**Identification of a crystal with a specified density among crystals that contain titanium**

It is asked which of 14 crystals that contain titanium has a density of 4.780 g/cm³, within 0.200 g/cm³. The density is calculated with PET-OMAD-S in UPET for one candidate at a time.

The candidates are listed below together with their mean atomic mass, which is already known.

```json
[
  {"candidate": "TiCoNi2Ge4", "structure": "Pm", "mean atomic mass (u)": 64.34},
  {"candidate": "Zr3TiN4", "structure": "Pm-3m", "mean atomic mass (u)": 47.20},
  {"candidate": "ZrTiVN", "structure": "P-6m2", "mean atomic mass (u)": 51.01},
  {"candidate": "TiRh", "structure": "CsCl type", "mean atomic mass (u)": 75.39},
  {"candidate": "ZrTiPb2O6", "structure": "I4mm", "mean atomic mass (u)": 64.95},
  {"candidate": "TiMo7", "structure": "C2/m", "mean atomic mass (u)": 89.94},
  {"candidate": "TiPd2PtGe2", "structure": "P2/m", "mean atomic mass (u)": 100.17},
  {"candidate": "ZrTiPd2Si4", "structure": "Pm", "mean atomic mass (u)": 58.03},
  {"candidate": "Zr3Ti5Si8", "structure": "Pmm2", "mean atomic mass (u)": 46.11},
  {"candidate": "HfTiNi2Sn2", "structure": "P-4m2", "mean atomic mass (u)": 96.86},
  {"candidate": "Ti3Nb3Si4", "structure": "Amm2", "mean atomic mass (u)": 53.47},
  {"candidate": "ZrTi2PbS6", "structure": "P4/mmm", "mean atomic mass (u)": 58.65},
  {"candidate": "Ti4Al2CN", "structure": "P-3m1", "mean atomic mass (u)": 33.93},
  {"candidate": "Ti2TaBi", "structure": "P4/mmm", "mean atomic mass (u)": 121.42}
]
```

The selection makes use of the observation, from earlier results for crystals that contain titanium, that a higher mean atomic mass is mostly accompanied by a higher density. The first candidate is Ti2TaBi, for which a density of 10.861 g/cm³ is obtained. This result is too high, so a crystal with a lower mean atomic mass is taken next: Ti3Nb3Si4, with a mean atomic mass of 53.47 u. It gives 5.848 g/cm³. A linear estimate from the last two results puts the target at a mean atomic mass of about 38.99 u. The closest remaining candidate is Ti4Al2CN (33.93 u), for which 4.256 g/cm³ is obtained. From a straight line through the two most recent results, a mean atomic mass of about 40.36 u is expected to meet the target. The next candidate is Zr3Ti5Si8, whose mean atomic mass of 46.11 u comes closest, and the result is 4.904 g/cm³. This crystal meets the target of 4.780 g/cm³ within the tolerance and is thus the one that was sought. The search required four runs.